Calculations with RPBE in Quantum ESPRESSO 7.5 are used to find which of 11 films with (11-20) faces has an ionisation energy of 4.57 eV to within 0.08 eV, treating one candidate at a time. The underlying structures are those obtained from an earlier relaxation with PBE. The band gap of each candidate is known from earlier calculations and is listed below.

```json
[
  {"candidate": "HfSiC2(11-20)", "crystal structure": "R3m", "film": "9.9 Å", "band gap (eV)": 0.81},
  {"candidate": "CdGe2Te3(11-20)", "crystal structure": "–", "film": "13 Å, Cd at the surface", "band gap (eV)": 0.50},
  {"candidate": "CdHgS2(11-20)", "crystal structure": "P3m1", "film": "6.3 Å", "band gap (eV)": 1.65},
  {"candidate": "Ge2SnTe3(11-20)", "crystal structure": "–", "film": "13 Å, Sn at the surface", "band gap (eV)": 0.24},
  {"candidate": "CdS(11-20)", "crystal structure": "wurtzite", "film": "10.5 Å", "band gap (eV)": 1.83},
  {"candidate": "Si3C(11-20)", "crystal structure": "P3m1", "film": "3.4 Å", "band gap (eV)": 0.19},
  {"candidate": "Mg2PCl(11-20)", "crystal structure": "P3m1", "film": "11.9 Å", "band gap (eV)": 1.72},
  {"candidate": "GeTe(11-20)", "crystal structure": "–", "film": "13 Å, Ge at the surface", "band gap (eV)": 0.69},
  {"candidate": "InBP2(11-20)", "crystal structure": "R3m", "film": "7.4 Å", "band gap (eV)": 0.64},
  {"candidate": "Ge2PbTe3(11-20)", "crystal structure": "–", "film": "13 Å, Pb at the surface", "band gap (eV)": 0.56},
  {"candidate": "Al5As3P2(11-20)", "crystal structure": "R3m", "film": "8.0 Å", "band gap (eV)": 1.28}
]
```

For films with (11-20) faces, the ionisation energy is mostly higher where the band gap is larger, according to earlier results. This relation informs the selection.

1. The first crystal taken up is Mg2PCl(11-20), and its ionisation energy is found to be 4.93 eV.
2. As the value is too high, a candidate with a smaller band gap is selected, namely Al5As3P2(11-20), with 1.28 eV. Its result is 5.43 eV.
3. Against the expected tendency, Al5As3P2(11-20) takes the result further from the target. The band gap evidently does not determine the outcome alone, and the search goes on. Since the value exceeds the target, the next candidate should have a smaller band gap. The calculation for InBP2(11-20), whose band gap is 0.64 eV, gives 4.90 eV.
4. Joining the last two results by a straight line places the target near a band gap of 0.24 eV. Among the candidates left, Ge2SnTe3(11-20) (0.24 eV) is the closest, and its calculation yields 3.99 eV.
5. The straight line defined by the two most recent results reaches the target at a band gap near 0.49 eV. Accordingly, CdGe2Te3(11-20) is calculated next, its band gap of 0.50 eV being the closest among those left. The result is 4.57 eV.

This lies within the tolerance, and the crystal is accordingly the one being looked for.